We look among 14 bismuth-doped crystals for one whose substitution energy equals 6.307 eV to within 0.300 eV. Each candidate in turn receives a PBEsol calculation in VASP.

The starting point is the distance to the site's neighbours of each candidate, which earlier calculations supply as follows.

| candidate | crystal structure | defect | mean distance to neighbours (Å) |
|---|---|---|---|
| Cd5TeSe4 | Imm2 | Bi-doped, cell of 30 atoms | 2.89 |
| Ti2NbN3 | I4/mmm | Bi-doped, cell of 30 atoms | 2.29 |
| Li5TiP3 | C2/c | Bi-doped, cell of 36 atoms | 2.68 |
| SrSnO3 | Imma | Bi-doped, cell of 30 atoms | 2.17 |
| Zn6Be2TeSeS6 | Pm | Bi-doped, cell of 32 atoms | 2.57 |
| TaWMoN3 | P3m1 | Bi-doped, cell of 24 atoms | 2.46 |
| Si3Ge3SnC | Pmm2 | Bi-doped, cell of 32 atoms | 2.70 |
| RuTe2 | Pa-3 | Bi-doped, cell of 24 atoms | 2.97 |
| Mg2SiGeO6 | R3 | Bi-doped, cell of 40 atoms | 2.32 |
| ZrTi2Pb3O9 | Pm | Bi-doped, cell of 30 atoms | 2.31 |
| CdCu2SiSe4 | I-4 | Bi-doped, cell of 32 atoms | 2.82 |
| ZnCd5Se6 | R3 | Bi-doped, cell of 24 atoms | 2.90 |
| CaLiSb | P4/nmm | Bi-doped, +1% biaxial strain in the (001) plane, cell of 24 atoms | 3.09 |
| InAgSeS | R3m | Bi-doped, cell of 28 atoms | 2.92 |

The choice of the next candidate follows a trend seen in earlier results for bismuth-doped crystals: a larger distance to the site's neighbours mostly comes with a lower substitution energy. We take Bi-doped CaLiSb first and obtain a substitution energy of 0.354 eV. This result is too low, so we turn to a crystal with a smaller distance to the site's neighbours: Bi-doped Mg2SiGeO6, whose distance to the site's neighbours is 2.32 Å. It gives 8.268 eV. A straight line through the last two results puts the target at a distance to the site's neighbours of about 2.51 Å. Among the remaining candidates, Bi-doped TaWMoN3 comes nearest (2.46 Å), and it gives 6.331 eV. This crystal matches the target 6.307 eV and ends the search after three runs.